Which of 13 crystals that contain fluorine has a band gap of 4.8 eV, within 0.2 eV? The band gap is calculated with RPBE in GPAW 26.7.0, one candidate at a time. Before these calculations, the structures had been relaxed with PBEsol.

The mean atomic mass of the candidates, known in advance, is listed below.

```
candidate           mean atomic mass (u)
Cs2MnAgF6 (Fm-3m)                   54.3
LiInH2F2 (R3m)                      27.0
BaMg2F6 (P-3m1)                     33.3
TaO2F (P4/mmm)                      58.0
CrF2 (P2_1/c)                       30.0
AlFeF5 (Immm)                       25.4
Li2ZrF6 (P-31m)                     24.3
Hg2PF (R3m)                        112.8
Rb2MnAgF6 (Fm-3m)                   44.8
HgPb2F6 (I4/mmm)                    81.0
Sr2TiN2F2 (I4/mmm)                  41.3
Ag2F (CdI2 type)                    78.2
SrMnSbF (P4/nmm)                    70.8
```

For crystals that contain fluorine, earlier results link a higher mean atomic mass to a smaller band gap in most cases. The choice of the next candidate follows this trend.

Starting with Rb2MnAgF6, the result is 0.0 eV. The value is too low. With a lower mean atomic mass of 25.4 u, AlFeF5 is next and gives 0.6 eV. Since the value lies below the target, Li2ZrF6 is chosen next for its lower mean atomic mass of 24.3 u. It yields 7.0 eV. After three runs, no crystal has been found. The results and the guiding rule place the mean atomic mass of the wanted crystal between 24.3 u and 25.4 u. None of the remaining candidates has a mean atomic mass in this interval. The nearest value, 7.0 eV, belongs to Li2ZrF6.